Which of the crystals that contain sulfur reaches the target volume per atom

Which of 11 crystals that contain sulfur reaches a volume per atom of 35.8 Å³ within 0.6 Å³? We answer this by calculating each candidate in turn with PBE in VASP.

The table lists the mean atomic mass of each candidate, which is already known.

\begin{tabular}{lrr}
\hline
candidate & structure & mean atomic mass (u) \\
\hline
TaAlP2SO12 & Cc & 29.1 \\
SiPbS3 & P4mm & 66.3 \\
TaCrS3 & cubic perovskite & 65.8 \\
Hf3S5 & F-43m & 87.0 \\
SrLuS2 & R-3m & 81.7 \\
Mg2SO & R-3m & 24.2 \\
Zn2S & P3\_121 & 54.3 \\
Mg2S & P-3m1 & 26.9 \\
Be2CdS & P-6m2 & 40.6 \\
Mg3ZnS4 & C2 & 33.3 \\
MgZn2S3 & P31m & 41.9 \\
\hline
\end{tabular}

Among crystals that contain sulfur, a higher mean atomic mass mostly goes with a larger volume per atom, according to earlier results. The search uses this to pick the next candidate. Our first calculation, on SiPbS3, returns 28.5 Å³. Too low. The next candidate, Hf3S5, has a higher mean atomic mass (87.0 u) and yields 35.5 Å³. That matches the target of 35.8 Å³, and the search stops after two runs.